### Biaxial strain in the (0001) plane and the mean nearest-neighbour distance of RbYS2 (R-3m)

For RbYS2 (R-3m), the question was at which biaxial strain in the (0001) plane its mean nearest-neighbour distance would equal 2.8962 Å, within 0.0020 Å. It was answered with PET-OMat-S calculations run in UPET. The settings open to the runs were limited to -3, -2, -1 and 0 %.

The starting point was 0 %, where the value came out as 2.9181 Å. At this point the result was too high. It is known that stretching a crystal usually moves its atoms apart, so the search moved to -2 %. This gave 2.8957 Å. The result matched the target of 2.8962 Å within the tolerance, and no further runs were made. Between the runs, interpolation gave about -1.96 % as the setting for exactly 2.8962 Å.